Which of 10 crystals that contain indium has a band gap of 1.2 eV, within 0.1 eV? We answer this by calculating the band gap with optB86b-vdW in VASP, one candidate after the other. We did not relax the structures with the same method: that step was done with PBE. The table below lists the mean atomic mass of each candidate, which is already known.

| candidate | structure | mean atomic mass (u) |
|---|---|---|
| ScInTeS2 | Imm2 | 70.3 |
| NaInSe | P4/mmm | 72.3 |
| InAsTeS2 | Imm2 | 76.3 |
| InBiTeS2 | Imm2 | 103.1 |
| InSbTeS2 | Imm2 | 85.7 |
| La2Ga5In5Ni | I-4m2 | 96.9 |
| AlInCdO4 | Imma | 45.5 |
| In2Ni3Sb2 | Cm | 92.7 |
| GaIn3O6 | R3 | 51.0 |
| InAlN2 | Pna2_1 | 42.5 |

Among crystals that contain indium, a higher mean atomic mass has mostly gone with a smaller band gap in earlier results, and the search uses this to choose the next candidate. Our first calculation, for AlInCdO4, gives a band gap of 1.4 eV. The target lies below this result, so the search continues with GaIn3O6, which has a higher mean atomic mass of 51.0 u. It yields 1.2 eV. Since this matches 1.2 eV within the tolerance, the search ends with this crystal.